The question is at which pressure the density of TiCu (P4/nmm) comes to 6.57 g/cm³, within 0.04 g/cm³. It was answered by calculations with PET-MAD-S 1.6 using UPET. Calculations can be performed only at the following settings: 0, 4, 8 and 16 GPa.

Initially, a value of 6.74 g/cm³ was obtained at 4 GPa. The result up to this point was too high. This, together with the fact that pressure raises the density, led to 0 GPa being calculated next, and 6.54 g/cm³ was obtained. This result is within the tolerance, so the search was concluded.